Step by step: setting the work function of ReWMo2S8 (single layer) with the strain along a shortest lattice vector under uniaxial stress

Our goal is a work function of 4.28 eV for ReWMo2S8 (single layer), within 0.01 eV, and the setting we can change is the strain along a shortest lattice vector under uniaxial stress. We find it by running r2SCAN calculations in VASP 6.6.1. It helps to know from the start that runs are possible only at -2, -1, 0, +1 and +2 % and at no setting in between.

The first run, at +1 %, gives 4.25 eV.

We are too low so far. A single run does not show which way to go, so a second run at -1 % is needed. It gives 4.20 eV.

The last two runs define a straight line, and that line reaches the target near +2.2 %. The closest setting on offer is +2 %. It gives 4.28 eV.

That result lies within the tolerance, and we can stop here. The search took three runs.